**Choosing from crystals that contain aluminium on the basis of minimum direct gap**

Among 9 crystals that contain aluminium, one is sought whose minimum direct gap lies within 0.10 eV of 1.13 eV. The minimum direct gap is obtained candidate by candidate from PBE calculations in VASP 6.6.1.

The table below lists the formation energy for each candidate, taken from earlier calculations.

```
candidate    structure  formation energy (eV/atom)
YAlN2         I4_1/amd                     -1.2119
Sc3Al2GaN6          R3                     -1.2923
AlGa2N3          P-3m1                     -0.3839
Y3AlO6              R3                     -3.3486
La2AlGaO6       P4/mmm                     -2.9604
AlGaBAs3        C222_1                     -0.1822
AlGa2P2N          Imm2                     -0.4238
TaAlPb2O6         Pmm2                     -2.2098
AlInHgSe2S2         C2                     -0.6012
```

Earlier results for crystals that contain aluminium show that those with a higher formation energy mostly have a smaller minimum direct gap. This guides the choice of candidate.

TaAlPb2O6 is taken first. Its minimum direct gap is 1.59 eV.

With the result above the target, Sc3Al2GaN6 follows, having a formation energy of -1.2923 eV/atom, which is higher. Its result is 2.71 eV.

Against expectation, the result for Sc3Al2GaN6 is further off, and the formation energy alone cannot be relied upon. With the result above the target, AlGaBAs3 follows, having a formation energy of -0.1822 eV/atom, which is higher. Its result is 1.13 eV.

As the value meets the target of 1.13 eV within the tolerance, the search ends with this crystal.